### Locating a chosen longitudinal speed of sound among crystals of space group C2/m

We ask which of 13 crystals of space group C2/m has a longitudinal speed of sound of 4.54 km/s, within 0.20 km/s. We compute the longitudinal speed of sound for one candidate at a time with r2SCAN in VASP 6.6.1.

The table below lists the known mean atomic mass of each candidate.

```
candidate,mean atomic mass (u)
SiGe2,57.8
Sr6Si2SO,63.0
Y2C3N6,27.1
SiO2,20.0
Sc3InN4,38.2
Nb2O5,38.0
TaPt5,192.7
CoSi,43.5
GeO2,34.9
Sc2C3N6,19.1
Pb2SeS,131.4
Sc3AlN4,27.2
MgV2O6,24.7
```

In earlier results for crystals of space group C2/m, a higher mean atomic mass usually accompanies a lower longitudinal speed of sound. Candidates are chosen with this in mind. The first candidate is Nb2O5. Its longitudinal speed of sound comes out as 5.13 km/s. The value lies above the target, so we move to a higher mean atomic mass. SiGe2 has 57.8 u and gives 6.08 km/s. Against the rule of thumb, SiGe2 increases the distance to the target. The mean atomic mass is thus not all that counts. Since the value is above the target, we try Sr6Si2SO, with a higher mean atomic mass of 63.0 u. This gives 4.35 km/s. With this result inside the tolerance, the search identifies this crystal and stops.